Choosing from crystals that contain magnesium on the basis of minimum direct gap

Candidates are drawn from 13 crystals that contain magnesium, and for each in turn the minimum direct gap is calculated with PBE0 in VASP. The aim is a value of 4.766 eV, within 0.300 eV. Structural relaxation had been carried out earlier with PBE. Each candidate's mean atomic mass, known beforehand, is given in the table below.

```
candidate    structure  mean atomic mass (u)
MgHgTeSe           R3m                107.87
MgS           wurtzite                 28.18
Mg4TeSe3         P-43m                 57.72
MgF2              Imma                 20.77
MgZnW2O8            P2                 48.78
Mg3Al2N4          C2/c                 20.32
Mg2TaAlO6       P4/mmm                 35.25
Mg2Cd2TeSe3       P3m1                 79.74
MgZnCdO3          P3m1                 41.68
Y2MgSe4         spinel                 74.00
Mg3N2O8         P2_1/c                 17.61
BaMg2Bi2         P-3m1                120.78
ScAlMgO4           R3m                 22.89
```

Among crystals that contain magnesium, a higher mean atomic mass has mostly gone with a smaller minimum direct gap in earlier results, and the choice is guided by this.

For Mg4TeSe3, the first candidate, the minimum direct gap comes out at 3.687 eV. With the result below the target, MgZnCdO3 follows, having a mean atomic mass of 41.68 u, which is lower. Its result is 3.231 eV. The value for MgZnCdO3 departs from the target rather than approaching it, so the mean atomic mass is only a partial guide. With the result below the target, MgF2 follows, having a mean atomic mass of 20.77 u, which is lower. Its result is 9.336 eV. A linear estimate from the last two results places the target near a mean atomic mass of 36.42 u. The closest remaining candidate is Mg2TaAlO6, at 35.25 u, which yields 4.778 eV. This crystal meets the target within the tolerance and is the one sought, found after four runs.